The aim is the pressure that brings the band gap of Mg5PbSe3S3 (Cm) to 2.261 eV within 0.030 eV. The calculations use MS2 in VASP. Calculations are available only at 0, 2, 4 and 8 GPa.

Starting at 0 GPa, we obtain 2.415 eV. Because the first run, at the end of the range, produced a value above the target, the search continued on the only side left. The run at 2 GPa gave 2.349 eV. Drawing a straight line through the last two results gives about 4.7 GPa for the target. At 4 GPa, the nearest setting available, the result is 2.276 eV. The result meets the target of 2.261 eV within the tolerance, ending the search after three runs.